We want the pressure that brings the density of Sr4ZrTi3O12 (Pmmm) to 5.280 g/cm³, allowing 0.008 g/cm³ either way. Calculations with PET-MAD-S 1.6 in UPET settle this. We can only run the calculation at 0, 2, 4 and 6 GPa.

At 0 GPa, the first run gives 5.160 g/cm³. So far the result is too low. We know that pressure raises the density, and that points the search toward 2 GPa. The run with 2 GPa gave 5.219 g/cm³. Following a straight line through the last two runs, the target falls at about 4.1 GPa. So the next run is at 4 GPa, the nearest available setting, giving 5.276 g/cm³. We have our answer: 4 GPa, with a result of 5.276 g/cm³. That took three runs.